We search for the biaxial strain in the (0001) plane that brings the minimum direct gap of MoTeSe (P-6m2) to 0.398 eV, within 0.020 eV, using LDA calculations in SIESTA 5.4.2. The available settings are limited to -2, -1, 0, +1 and +2 %.

The first run, at 0 %, gives 0.587 eV. This is too high, and one run does not show which way to go. A second run at -2 % gives 0.808 eV. A straight line through the two latest results meets the target near +1.7 %, so +2 % is run next. It gives 0.402 eV. The result meets the target of 0.398 eV within tolerance, so the search stops here, after three runs.